### Tuning the volume per atom of LaAlO3 (cubic perovskite) through the biaxial strain in the (111) plane

Calculations with PET-OMAD-S in UPET are used to find the biaxial strain in the (111) plane at which LaAlO3 (cubic perovskite) has a volume per atom of 11.13 Å³, to within 0.03 Å³. At settings other than -2, -1, 0, +1 and +2 %, no runs could be done.

The search begins at 0 %, and the result there is 10.92 Å³. Up to this point the value was too low. It is known that stretching a crystal usually gives it more volume, so the search moved to +1 % and obtained 11.11 Å³. The difference from the target is within the tolerance, and the search was complete after two runs.